To find the biaxial strain in the (0001) plane that gives ZnS (R3m) a band gap of 2.12 eV within 0.01 eV, I ran PBEsol calculations in the unnamed code. Settings other than -0.8, 0, +0.8 and +1.6 % cannot be run.

At 0 %, the first run gives 2.14 eV. That is too high, and one run does not show which way to go, so the second run is at +1.6 %. It gives 2.05 eV. The target lies between the results at 0 % and +1.6 %, so the next run is at +0.8 %, between them. It gives 2.12 eV. The result is within the tolerance. The search is finished after three runs.